The task is to find a crystal with a formation energy of -1.741 eV/atom, within 0.070 eV/atom, among 10 crystals of space group Pmmn. The formation energy of each candidate is computed separately with PBEsol in VASP. For each candidate, the mean nearest-neighbour distance from earlier calculations is:

```
candidate  mean nearest-neighbour distance (Å)
Ag2PdSn                                   2.79
PdIr                                      2.66
AlCu                                      2.49
CoCu                                      2.42
Al2GaN3                                   2.03
V2O5                                      1.70
Au3Pd3Ir4                                 2.69
NiPdSi2                                   2.37
ZrTiSi2                                   2.61
ScAlN2                                    2.07
```

The choice is guided by a trend seen in earlier results for crystals of space group Pmmn: a larger mean nearest-neighbour distance mostly comes with a higher formation energy. A first calculation, for NiPdSi2, yields a formation energy of -0.530 eV/atom. The value exceeds the target, so the choice moves to a smaller mean nearest-neighbour distance. Al2GaN3 (2.03 Å) gives -0.988 eV/atom. The result exceeds the target. We therefore choose V2O5, whose mean nearest-neighbour distance is smaller (1.70 Å), and obtain -2.344 eV/atom. Result: no crystal found. The target was -1.741 eV/atom, and by the guiding rule the mean nearest-neighbour distance of a suitable crystal should lie between 1.70 Å and 2.03 Å. None of the candidates not yet tried has mean nearest-neighbour distance in this interval. The nearest value obtained was -2.344 eV/atom, for V2O5.